At which biaxial strain in the (0001) plane does the minimum optical phonon frequency of TaN (WC type) come to 543.60 cm⁻¹, to within 3.00 cm⁻¹? Calculations with PBEsol in VASP 6.6.1 are used to answer this. Calculations are available only at the following settings: -2.4, -1.2, 0, +1.2 and +2.4 %.

At +2.4 %, the initial calculation yields 502.49 cm⁻¹.

At the extreme setting used first, the value was too low. This leaves only the settings on one side to be tried. The run at +1.2 % gives 517.80 cm⁻¹.

A linear estimate based on the last two results places the target near -0.8 %. The closest setting that can be used is -1.2 %, and it yields 545.47 cm⁻¹.

This value meets the target of 543.60 cm⁻¹ within the tolerance, which concludes the search.